Here the goal is a band gap of 0.40 eV for Ga5SbAs2P2 (Cm), to within 0.01 eV, by adjusting the biaxial strain in the (001) plane. I did the calculations with PBEsol in VASP 6.6.1. I can only run the calculations at -1, 0, +1 and +2 %, so the answer has to come from one of those settings.

My first run was at 0 %, which gives 0.50 eV.

The value is above the target, and with a single point I can't tell the direction, so I tried -1 % next, which gives 0.53 eV.

That step went the wrong way, so I tried +2 %, on the other side. It gives 0.40 eV.

This is close enough to 0.40 eV, so no further runs were needed.